# Finding the strain along [11-20] under uniaxial stress that gives Li2TaNbO6 (R-3) the wanted mean nearest-neighbour distance

The question is at which strain along [11-20] under uniaxial stress the mean nearest-neighbour distance of Li2TaNbO6 (R-3) reaches 1.976 Å, within 0.001 Å. I answered it with PBEsol calculations in VASP. The runs are limited to -1, 0, +1 and +2 %.

I started at +2 %. That gives 1.985 Å. Right now the value is too high. Since stretching a crystal usually moves its atoms apart, I moved to 0 %. The value there is 1.982 Å. The direction was right, the distance too short. The next run, at -1 %, gives 1.976 Å. That is within the tolerance, so the search stops here.